Among 10 crystals that contain palladium, the one with a quasiparticle mass enhancement of 3.376, within 0.070, was sought by calculating one candidate after another with PBEsol+DMFT in w2dynamics 1.1.5 on the bands of Quantum ESPRESSO 7.5. The geometries were taken from an earlier relaxation with PBEsol. DMFT describes the paramagnet at 600 K.

For each candidate, the maximum instantaneous d-shell moment is already known from previous calculations and is shown below.

\begin{tabular}{lrr}
\hline
candidate & structure & max. instantaneous moment of a d shell (μB) \\
\hline
Co3Pd2 & P-3m1 & 1.78 \\
Ni2Pd & CdI2 type & 1.05 \\
Zr3Al3Ag2Pd & P-62m & 0.78 \\
TaPdSi & Pnma & 0.80 \\
Co5Pd3 & Amm2 & 1.82 \\
PdCN2 & P6\_3/mmc & 1.06 \\
PdSe2 & Pa-3 & 0.89 \\
HfAlPd2 & I4/mmm & 0.79 \\
PdSnBr6 & R-3 & 0.99 \\
TiPd & Pmma & 1.68 \\
\hline
\end{tabular}

Earlier results for crystals that contain palladium show that those with a larger maximum instantaneous d-shell moment mostly have a larger quasiparticle mass enhancement, and this guided the choice of candidates.

For PdCN2, the first candidate, the calculated quasiparticle mass enhancement is 1.242. Since the result lies below the target, the next candidate has a larger maximum instantaneous d-shell moment. It is Co5Pd3, at 1.82 μB, and it gives 3.412. This is the crystal the search was looking for, so no further candidates were examined.